This entry searches 11 crystals of space group Cmmm that contain sulfur for a volume per atom of 20.145 Å³, within 0.700 Å³. Each candidate is calculated in turn with MACE-MPA-0 in MACE 0.3.16.

The mean atomic mass is available for all candidates before the search. The list follows.

```
candidate	mean atomic mass (u)
Mg6ZnCdS8	36.3
TaVS4	60.0
Sn8Pb2Te8SeS	124.8
HfTi3S4O4	42.9
Te2SO9	35.9
Re2SO9	45.7
Pb6Te4SeS	155.4
Sn4SeS3	81.2
InSbS2O2	55.4
SnPb3S4	108.6
TaSnS4	71.3
```

Earlier results for crystals of space group Cmmm that contain sulfur show that a higher mean atomic mass mostly goes with a larger volume per atom. This guides the choice of candidates. First candidate: TaSnS4, with a volume per atom of 22.787 Å³. The result is above the target. The next candidate should have a lower mean atomic mass. InSbS2O2, at 55.4 u, gives 18.525 Å³. A straight line through the last two results puts the target at a mean atomic mass of about 61.4 u. Of the candidates left, TaVS4 comes nearest, with 60.0 u. It gives 18.985 Å³. Search closed without a match after three runs. The results so far and the search rule put the wanted mean atomic mass between 60.0 u and 71.3 u. No untried candidate has a mean atomic mass in that interval. The closest result was that of TaVS4, at 18.985 Å³.